# Finding among crystals with the zinc-blende structure a crystal with a given shear modulus

Which of 12 crystals with the zinc-blende structure has a shear modulus of 45.5 GPa, within 2.0 GPa? The shear modulus is calculated for one candidate at a time with WC in GPAW. Earlier calculations provide the mean nearest-neighbour distance for every candidate, as shown in the following table.

| candidate | mean nearest-neighbour distance (Å) |
|---|---|
| InAs | 2.6332 |
| InP | 2.5438 |
| SiGe | 2.4057 |
| TiC | 2.0303 |
| HgTe | 2.8224 |
| ZnTe | 2.6231 |
| TaC | 2.0776 |
| GeSn | 2.6472 |
| CdSe | 2.6309 |
| MgSe | 2.5711 |
| MgS | 2.4478 |
| AlP | 2.3700 |

In earlier results for crystals with the zinc-blende structure, the shear modulus mostly falls as the mean nearest-neighbour distance rises, so that a larger mean nearest-neighbour distance goes with a lower shear modulus. The candidates are chosen accordingly.

Starting with MgS, the calculated shear modulus is 17.9 GPa. The result is below the target. The search therefore moves to a crystal with a smaller mean nearest-neighbour distance, TaC (2.0776 Å), which gives 82.1 GPa. The last two results, joined by a straight line, meet the target at a mean nearest-neighbour distance of about 2.2886 Å. Of the remaining crystals, AlP (2.3700 Å) is closest. It gives 45.7 GPa. That meets the target of 45.5 GPa within the tolerance, and the search stops after three runs.